Which of 13 crystals of space group C2/m has an effective hole mass of 2.64 mₑ, within 0.08 mₑ? To answer this, the effective hole mass is calculated for one candidate at a time with PBE in SIESTA 5.4.2. All crystal structures were relaxed beforehand with PBEsol. For each candidate, the band gap is already known from previous calculations and is tabulated below.

```
candidate  band gap (eV)
SiGe3O8            1.954
TaAlO4             4.044
Sc5InN6            0.490
Mg4ZnO5            3.570
Sc3Ga2N5           1.115
MgSiO3             4.545
Sc4AlInN6          0.921
Si3GeO8            3.744
LiCrS2             1.002
YSc4InN6           0.763
LaTaPb2O6          1.871
Sc4InN5            0.717
Sc4GaInN6          1.013
```

Among crystals of space group C2/m, a larger band gap has mostly gone with a larger effective hole mass in earlier results, and the choice of candidates is guided by this.

1. For Sc4GaInN6, the first candidate, the effective hole mass comes out at 0.55 mₑ.
2. The result is below the target, which points to a crystal with a larger band gap. TaAlO4, whose band gap is 4.044 eV, gives 2.68 mₑ.

Being within the tolerance, this crystal satisfies the search, and no further candidates are examined.